Using LAMMPS with MEAM, we calculate the Young's modulus of 12 crystals that contain palladium one at a time, until one reaches 174.5 GPa within 5.0 GPa. Known values of the volume per atom, taken from earlier calculations, are given for all candidates in the table.

| candidate | volume per atom (Å³) |
|---|---|
| NiPd (P4/mmm) | 13.12 |
| Co3Pd2 (C2/m) | 12.63 |
| Ni3Pd4 (R-3m) | 13.36 |
| AlPd8 (I4/mmm) | 14.33 |
| Co7Pd3 (P3m1) | 12.35 |
| Cu4Pd (I4/m) | 11.95 |
| Ni4Pd (C2/m) | 11.83 |
| NiPd (P-3m1) | 13.12 |
| Ni2Pd (P-3m1) | 12.48 |
| Pd4Mo (I4/m) | 14.81 |
| Ni3Pd (Cmmm) | 12.15 |
| Ni5Pd3 (P2/m) | 12.63 |

For crystals that contain palladium, earlier results mostly pair a larger volume per atom with a lower Young's modulus. Candidates are picked with this in mind. The first candidate is AlPd8, with a Young's modulus of 126.7 GPa. Since the result falls short, the next pick has a smaller volume per atom: Ni3Pd4 at 13.36 Å³, yielding 165.6 GPa. With the result too low, we turn to NiPd (P4/mmm), which has a smaller volume per atom (13.12 Å³). Result: 177.5 GPa. This crystal is the one sought, so the search ends after three runs.